# Finding the pressure that gives TaSiC2 (P3m1) a target volume per atom

Runs with PET-MAD-S 1.6 in UPET 0.3.1 are used to find the pressure at which the volume per atom of TaSiC2 (P3m1) equals 12.06 Å³ within 0.02 Å³. Calculations are available only at the following settings: 0, 1.5, 3 and 6 GPa.

We start at 1.5 GPa and obtain 12.16 Å³.
So far the result is too high. It is known that pressure lowers the volume per atom. The search therefore continues with 6 GPa and obtains 11.91 Å³.
Drawing a straight line through the last two results puts the target near 3.3 GPa. At the nearest setting, 3 GPa, the result is 12.07 Å³.
The result is close enough to the target of 12.06 Å³, and the search stops here.

For reference, the runs are repeated below in the sequence in which they were performed.

| pressure (GPa) | volume per atom (Å³) |
|---|---|
| 1.5 | 12.16 |
| 6 | 11.91 |
| 3 | 12.07 |